Using PBE+D3 in SIESTA, the formation energy of 15 crystals that contain magnesium is calculated one at a time until one comes to -0.498 eV/atom, within 0.100 eV/atom. We already have the mean nearest-neighbour distance of each candidate from earlier calculations. I have listed them here:

```
candidate      structure  mean nearest-neighbour distance (Å)
MgZn3Se4              Cm                               2.4852
MgCd2O3               Cm                               2.0827
CaMgGe      half-Heusler                               2.9185
Mg5ZnSe6          P4/mmm                               2.7050
Mg3CdI2N2           Cmm2                               2.2883
Mg2SiO4            P-3m1                               1.7883
MgCd5Se4S2          P3m1                               2.5728
Mg4TeS3               Pm                               2.5017
MgSiP2             I-42d                               2.3351
MgZnAsF            P-6m2                               2.3753
MgZn2PbTe4         P-4m2                               2.7394
Mg2ZnCd3O6            Cm                               2.0437
CaMgF4            Pmn2_1                               2.1296
Mg2Zn3CdO6            Cm                               2.0058
Mg2SiO4           spinel                               1.7995
```

In earlier results for crystals that contain magnesium, the ones with a larger mean nearest-neighbour distance were mostly also the ones with a higher formation energy, and that guided the order of the search. Starting with Mg4TeS3, the result was -1.343 eV/atom. Since the result is below the target, I moved to a larger mean nearest-neighbour distance and took Mg5ZnSe6 (2.7050 Å), which gave -1.213 eV/atom. The value is too low, so the next choice was CaMgGe, whose mean nearest-neighbour distance is larger at 2.9185 Å. It came out at -0.547 eV/atom. Since that is close enough to -0.498 eV/atom, this crystal is the one the search was meant to find, and the search ends after three runs.